Question: at which biaxial strain in the (111) plane does the volume per atom of Ba2YNbO6 (Fm-3m) reach 15.305 Å³, within 0.010 Å³? The answer is obtained from PBE calculations in the unnamed plane-wave code. Calculations are available only at -0.5, 0, +0.5 and +1 %.

Starting at 0 %, the value obtained is 15.395 Å³. The result is too high. The next setting, −0.5 %, was taken on the side indicated by the fact that stretching a crystal usually gives it more volume. It gave 15.307 Å³. This meets the target within the tolerance. No further runs were made.